Using PET-MAD-S 1.6 in UPET 0.3.1, we look for the biaxial strain in the (001) plane at which the density of Cu4AgAs3S4 (Pm) equals 5.136 g/cm³ to within 0.008 g/cm³. Keep in mind that calculations can be run only at -1.5, -0.75, 0, +0.75 and +1.5 %, so the answer has to be one of these settings.

The first run, at 0 %, gives 5.093 g/cm³.

The result so far is too low, and stretching a crystal usually lowers its density. On that basis the search continues with -1.5 %, which returns 5.173 g/cm³.

The last two points, joined by a straight line, suggest about -0.81 %. We take the nearest available setting, -0.75 %, which gives 5.132 g/cm³.

This meets the target of 5.136 g/cm³ within the tolerance, so no further runs are needed.